The task is to find, among 16 crystals of space group F-43m, a crystal with a density of states near the Fermi level of 1.32 states/eV per atom, within 0.04 states/eV per atom. We calculate the density of states near the Fermi level for one candidate after another, with PBE in CP2K. We take the crystal structures as relaxed earlier with PBEsol.

Each candidate comes with a known mean atomic mass, listed here.

```
candidate   mean atomic mass (u)
HfTiIr4                      166
NbFeCoSi                      59
YNbFe4                        68
InNiCuSn                      89
TiNiRuW                       98
TiNbIr4                      152
Li2PdSb                       61
MgCdAgSn                      91
BaZrNbPbO6                    62
TaNbCo4                       85
Li2GaPt                       70
AlCu2Ag                       65
BaZrNbSnO6                    54
MnNiAgGe                      74
MgZnAgSi                      56
BaSrZrNbO6                    51
```

Earlier results for crystals of space group F-43m show that those with a higher mean atomic mass mostly have a higher density of states near the Fermi level. We use this to guide the choice of candidates. The first candidate is MgZnAgSi, and its density of states near the Fermi level comes out as 0.45 states/eV per atom. That lies below the target, so we look for a higher mean atomic mass. The choice is TiNbIr4, whose mean atomic mass is 152 u, and the result is 1.31 states/eV per atom. Since this falls within the tolerance, this crystal is the answer, found after two runs.